Which of 12 crystals of four elements has a formation energy of -2.1579 eV/atom, within 0.1000 eV/atom? To find out, I calculated the formation energy for one candidate at a time. I used PBEsol in the unnamed plane-wave code. For each candidate, the volume per atom is already known from earlier work. The table shows these values.

```
candidate             volume per atom (Å³)
HfTiNbN3 (I4mm)                     10.528
CdCu2SnO4 (P-31m)                   13.784
Ga2In2As3P (R3m)                    24.718
Sr2HfTiO6 (I4/m)                    12.617
NaYSeS (Cm)                         23.505
LaHfNO2 (I2_12_12_1)                13.680
Ti2CoNiO6 (R3)                       9.880
InP2BrO4 (P4/mmm)                   12.732
NaH3SeO5 (Cc)                       11.651
Sn4P4I3Br (Cm)                      29.195
MgCdPb2As4 (I-4)                    29.223
InCuSeS (C2)                        22.399
```

We use a trend to guide the search. For crystals of four elements, earlier results link a larger volume per atom to a higher formation energy in most cases. The search begins with InCuSeS. Its formation energy is -0.4004 eV/atom. This result is too high. So the next candidate should have a smaller volume per atom. I chose HfTiNbN3, with a volume per atom of 10.528 Å³. It gives -1.6482 eV/atom. This is too high. The next choice is Ti2CoNiO6, which has a smaller volume per atom of 9.880 Å³. Its result is -2.1191 eV/atom. The target of -2.1579 eV/atom is met within the tolerance. The search over crystals took three runs.